To find which of 9 crystals of space group P-6 reaches an effective electron mass of 0.17 mₑ within 0.01 mₑ, the effective electron mass is calculated for one candidate after another with r2SCAN in VASP.

The table lists the minimum direct gap of every candidate, taken from earlier calculations.

| candidate | minimum direct gap (eV) |
|---|---|
| Zr3Si3N8 | 2.556 |
| Si3Sn3N8 | 1.924 |
| Hf3Si3N8 | 2.825 |
| Hf3Ge3N8 | 2.042 |
| Zr3Ge3N8 | 1.922 |
| LaYH6O6 | 4.281 |
| BaSr2Cl6 | 5.126 |
| Ge3Sn3N8 | 1.163 |
| Si3Ge3N8 | 3.763 |

Among crystals of space group P-6, a larger minimum direct gap mostly goes with a larger effective electron mass, according to earlier results. The search uses this.

Starting with Hf3Si3N8 gives an effective electron mass of 0.44 mₑ. The result exceeds the target. Next is a crystal with a smaller minimum direct gap, Ge3Sn3N8 (1.163 eV), which gives 0.18 mₑ. This crystal meets the criterion, so no further candidates are checked.